The task is to find the pressure that gives Ca2ZrHfS6 (R3) a minimum direct gap of 2.26 eV, to within 0.01 eV. The minimum direct gap is calculated with mBJ in VASP 6.6.1. The calculations start from structures relaxed with another method, PBE. The settings open to calculation are 0, 2, 4 and 8 GPa.

The search starts at 0 GPa, where the value is 2.32 eV. With the first run at the edge of the range and its value too high, one side of the range is closed. The next run is at 2 GPa. Its value is 2.29 eV. By a linear estimate, the target lies at about 4.0 GPa. The closest setting we can use is 4 GPa, which gives 2.26 eV. This value is close enough to the target of 2.26 eV. No further run is needed.

All of these runs are collected in the following table. They appear in the order in which they were carried out.

| pressure (GPa) | minimum direct gap (eV) |
|---|---|
| 0 | 2.32 |
| 2 | 2.29 |
| 4 | 2.26 |